Choosing among point defects in crystals that contain gold by change in volume per atom

Using SIESTA 5.4.2 with PBEsol, we calculate the change in volume per atom of 8 point defects in crystals that contain gold, one at a time, looking for a value of 0.43 % within 0.10 %.

The following table gives the distance to the site's neighbours for each candidate, as found in earlier calculations.

| candidate | crystal structure | defect | mean distance to neighbours (Å) |
|---|---|---|---|
| In2AuSn2 | Aea2 | 25% Zn | 2.8506 |
| CuAu2Sn3 | Cmc2_1 | 16.7% As | 2.7723 |
| CuAu5Sn6 | R-3 | 20% Zn | 2.8007 |
| MnAuSb | half-Heusler | 25% Co | 2.7413 |
| CaAuAs | P6_3/mmc | 25% La | 3.2565 |
| CuAuSn2 | P3m1 | 16.7% Pb | 2.8283 |
| InAu3 | Pmmn | 12.5% Sn | 2.9710 |
| Au5Sn | R32 | 20% Pd | 2.9055 |

Earlier results for point defects in crystals that contain gold show that those with a larger distance to the site's neighbours mostly have a larger change in volume per atom, and we use this to guide the choice.

1. For Au5Sn with 20% Pd, the first candidate, the calculated change in volume per atom is −2.37 %.
2. To bring the value up, we pick a crystal with a larger distance to the site's neighbours: CaAuAs with 25% La, at 3.2565 Å. This gives 1.73 %.
3. Since the value is too high, we try InAu3 with 12.5% Sn, whose distance to the site's neighbours is smaller at 2.9710 Å. The result is 0.38 %.

That is within the tolerance, so the search ends here after three runs.